To find the strain along [1-100] under uniaxial stress that brings the density of MgCdGeSnO6 (R3) to 6.496 g/cm³ within 0.005 g/cm³, a series of PET-MAD-S 1.6 calculations was run in UPET 0.3.1. Calculations are, however, available only at -2, -1, 0, +1 and +2 %, so the answer must be drawn from these settings alone.

Starting at 0 %, one obtains 6.455 g/cm³.

Because stretching a crystal usually lowers its density, a value that is too low indicates which side of the range to explore. The next run, at -1 %, yields 6.482 g/cm³.

Since the previous step fell short, the setting is advanced to -2 %, where the result is 6.508 g/cm³.

The search ends without success. Settings -2 % and -1 % are adjacent and bracket the target of 6.496 g/cm³, yet both results fall outside the tolerance. Of these, -2 % comes closest, giving 6.508 g/cm³, and a straight line between the two results would meet the target at roughly -1.5 %.

For reference, every run is gathered in the following table, arranged in the order in which it was made.

```
strain (%)	density (g/cm³)
0	6.455
-1	6.482
-2	6.508
```